The following question is considered: which of 10 crystals of space group P3m1 that contain carbon has a maximum zone-centre phonon frequency without LO shift of 897 cm⁻¹, within 10 cm⁻¹? The maximum zone-centre phonon frequency without LO shift is obtained with PET-OMat-S in UPET 0.3.1, one candidate after another.

For all candidates the mean atomic mass is known in advance. The values are given in the following table.

```json
[
  {"candidate": "Si7SnC8", "mean atomic mass (u)": 25.71},
  {"candidate": "TaSi7C8", "mean atomic mass (u)": 29.60},
  {"candidate": "Zr2VCN2", "mean atomic mass (u)": 45.57},
  {"candidate": "Zr2HfCN2", "mean atomic mass (u)": 66.83},
  {"candidate": "WMoC", "mean atomic mass (u)": 97.27},
  {"candidate": "Si3Sn2C5", "mean atomic mass (u)": 38.17},
  {"candidate": "TiMo3C4", "mean atomic mass (u)": 47.97},
  {"candidate": "TaW3CN3", "mean atomic mass (u)": 98.31},
  {"candidate": "TiCrSiC3", "mean atomic mass (u)": 27.33},
  {"candidate": "Si4Ge5Pb2C", "mean atomic mass (u)": 75.16}
]
```

The selection makes use of the observation, from earlier results for crystals of space group P3m1 that contain carbon, that a higher mean atomic mass is mostly accompanied by a lower maximum zone-centre phonon frequency without LO shift.

A value of 596 cm⁻¹ results for Zr2VCN2, the first candidate. A crystal with a lower mean atomic mass is needed because the last value is too low. The choice falls on Si7SnC8 (mean atomic mass 25.71 u), which gives 895 cm⁻¹. Since this value lies within the tolerance, the crystal is identified as the one that was sought, two runs having been made in all.